For GeSnTe2 (R-3m), the biaxial strain in the (0001) plane giving a volume per atom of 30.6 Å³ (within 0.1 Å³) is determined by a series of MACE-MPA-0 runs in MACE. No settings other than 0, +1.2, +2.4 and +3.6 % were considered in the runs.

The first calculation, at 0 %, results in 29.8 Å³. So far the value is too low. +2.4 % is tried next, since stretching a crystal usually gives it more volume. It gives 30.4 Å³. The target is estimated at about +3.2 % by a straight line through the last two points. A run at +3.6 %, the nearest available setting, gives 30.6 Å³. With this, the tolerance is satisfied. In total, three runs were made.